## The pressure that gives PbTiO3 (cubic perovskite) a chosen change in volume per atom

For PbTiO3 (cubic perovskite), the aim is to locate the pressure at which the change in volume per atom equals −5.4 % within 0.2 %. The runs below were done with PBEsol in VASP 6.6.1. Calculations for this entry are available only at 4, 8, 12 and 16 GPa.

The opening run is made at 4 GPa and comes out at −2.0 %. Too high at the extreme setting, so the next run moves inward. At 12 GPa the result is −5.3 %. This meets the target of −5.4 % within the tolerance, and the search is complete.